This example searches among 15 crystals that contain barium. The goal is a volume per atom of 32.70 Å³, within 0.80 Å³. Each run calculates one candidate with WC in GPAW. The table lists the known mean atomic mass of each candidate.

```
candidate,mean atomic mass (u)
Ba2CoWO6 (Fm-3m),61.3
BaSe (CsCl type),108.2
BaMgSi (P4/nmm),63.2
BaSrHfTiO6 (F-43m),54.7
BaSrTi2O6 (P4mm),41.7
BaS (rock salt),84.7
BaSrZnWO6 (F-43m),57.0
BaTiSe3 (Amm2),84.4
Ba2ZnWO6 (Fm-3m),62.0
BaO2 (I4/mmm),56.4
BaLiPdH3 (P6_3/mmc),42.3
BaGeF6 (R-3m),40.5
Ba3SeS2 (P-3m1),92.5
BaSnO3 (cubic perovskite),60.8
BaBeTe2 (R-3m),100.4
```

To choose, we look at earlier results for crystals that contain barium. There, a larger volume per atom mostly goes with a higher mean atomic mass. We start with BaO2. The result is 16.28 Å³. This is too low. So we pick a crystal with a higher mean atomic mass: Ba3SeS2, with 92.5 u. It gives 33.09 Å³. This matches the target of 32.70 Å³, so this crystal is the answer.